Searching among point defects in crystals that contain molybdenum for a prescribed change in volume per atom

There are 8 point defects in crystals that contain molybdenum to choose from, and the aim is a change in volume per atom of 5.2 %, within 0.2 %. Each candidate's change in volume per atom is computed separately at the rVV10 level in Quantum ESPRESSO 7.5.

From earlier work, the distance to the site's neighbours is available for each of the candidates, and is collected in the following table.

| candidate | crystal structure | defect | mean distance to neighbours (Å) |
|---|---|---|---|
| MoN | P6_3/mmc | 25% Na | 2.45 |
| WMoSe4 | P-6m2 | Cl-doped, cell of 24 atoms | 2.55 |
| MoS2 | P6_3/mmc | K-doped, cell of 24 atoms | 2.77 |
| NbMoS4 | P-6m2 | Re-doped, +3% biaxial strain in the (0001) plane, cell of 24 atoms | 2.44 |
| WMo3Te7Se | P3m1 | 16.7% Bi | 3.16 |
| Ta2Mo2CN3 | P3m1 | 25% W | 2.23 |
| WMoTe3S | P3m1 | Hf-doped, cell of 24 atoms | 2.72 |
| Ta3CrMo2N6 | P3m1 | 16.7% O | 2.33 |

Which candidate to try is decided with reference to point defects in crystals that contain molybdenum, for which earlier work shows that a larger distance to the site's neighbours is mostly accompanied by a larger change in volume per atom.

The first candidate is Ta3CrMo2N6 with 16.7% O, whose change in volume per atom comes out at 0.7 %. Being too low, the result points towards a larger distance to the site's neighbours. The choice falls on K-doped MoS2 (2.77 Å), which gives 5.3 %. The result agrees with the target of 5.2 % to within the tolerance, so this crystal is the one required.